Dependence of the mean nearest-neighbour distance of ScN (rock salt) on biaxial strain in the (001) plane

The biaxial strain in the (001) plane at which ScN (rock salt) attains a mean nearest-neighbour distance of 2.21 Å, within 0.01 Å, is sought through calculations with PBE in Quantum ESPRESSO 7.5. The computed data cover only the settings 0, +1.2, +2.4 and +3.6 %.

A first calculation at +2.4 % yields 2.23 Å. The result exceeds the target, and a single run fixes no direction, so a trial at 0 % is made, giving 2.26 Å. A linear estimate places the target at about +4.0 %. The run at the nearest setting, +3.6 %, yields 2.21 Å. As this lies within the tolerance, no further runs are needed. The search took three runs.